# Finding a crystal with a set lattice parameter a among crystals of space group P4/nmm that contain fluorine

Which of 13 crystals of space group P4/nmm that contain fluorine has a lattice parameter a of 4.3026 Å, within 0.0300 Å? The search answers this by calculating one candidate at a time with r2SCAN in GPAW. The table below lists the known mean atomic mass of each candidate.

| candidate | mean atomic mass (u) |
|---|---|
| BaClF | 63.93 |
| CaHF | 20.03 |
| MgHF | 14.77 |
| SrHF | 35.88 |
| BaHgAsF | 107.96 |
| HgHF | 73.53 |
| BaIF | 94.41 |
| BaGaGeF | 74.67 |
| BaZnAsF | 74.16 |
| PbIF | 117.70 |
| GeClF | 42.36 |
| BaCdAsF | 85.92 |
| PbClF | 87.22 |

For crystals of space group P4/nmm that contain fluorine, earlier results link mean atomic mass and lattice parameter a. A higher value of one mostly comes with a higher value of the other. The choice of candidates follows this.

BaIF is calculated first. It gives 4.6819 Å. The value is above the target. The next candidate should have a lower mean atomic mass. HgHF has 73.53 u, and it gives 3.8378 Å. A straight line through the last two results puts the target at a mean atomic mass of about 85.03 u. Among the remaining candidates, BaCdAsF comes nearest, at 85.92 u. It gives 4.4247 Å. This is above the target. The next crystal is BaGaGeF, whose mean atomic mass of 74.67 u is lower. It gives 4.2616 Å. This search found no crystal that meets the target of 4.3026 Å. After four runs, the expected mean atomic mass lies between 74.67 u and 85.92 u. None of the candidates not yet tried has a value there. The closest result came from BaGaGeF, at 4.2616 Å.